This search determines the share of Zn replaced by Mg that gives LaZn (CsCl type) a bulk modulus of 39 GPa within 1 GPa. Each run is a PBE calculation in the unnamed plane-wave code. Results can be obtained for 0, 25, 50, 75 and 100 %, and for no setting in between or beyond.

At 25 %, the first calculation gives 42 GPa.

Too high so far. To find out which way to go, a second run is made at 0 %, with the result 47 GPa.

The linear estimate from the last two runs is about 40 %. The closest setting that can be run is 50 %, and it gives 39 GPa.

This run is within the tolerance. No further settings are tried.